**Finding the biaxial strain in the (110) plane that gives Sr2ZnMoO6 (Fm-3m) a target volume per atom**

For Sr2ZnMoO6 (Fm-3m) we ask which biaxial strain in the (110) plane gives a volume per atom of 12.46 Å³ within 0.02 Å³. The answer comes from a series of PBE calculations carried out in VASP. Keep in mind that runs are possible only at -3, -2, -1 and 0 %.

Our first calculation is at 0 %. It gives 12.89 Å³. At this point the value is too high. Recall that stretching a crystal usually gives it more volume. Following this, we move to -1 %, which gives 12.74 Å³. A straight line through the last two runs reaches the target at about -2.9 %. The nearest setting available is -3 %, and it gives 12.45 Å³. This is close enough to 12.46 Å³, so the search is complete after three runs.